At which biaxial strain in the (001) plane does the strain normal to the plane of SiC (zinc blende) reach 0.623 %, within 0.100 %? Calculations with MS2 in GPAW answer this. Calculations are available only at -2, -1, +1 and +2 %.

A first run at +1 % yields −0.679 %. −2 % comes next and gives 1.332 %. It was chosen because the value so far is too low and a crystal that is stretched in a plane usually gets thinner across it. Through the last two results, a straight line meets the target at about −0.9 %, so the next run is at −1 %. It gives 0.676 %. This meets the target of 0.623 % within the tolerance after three runs.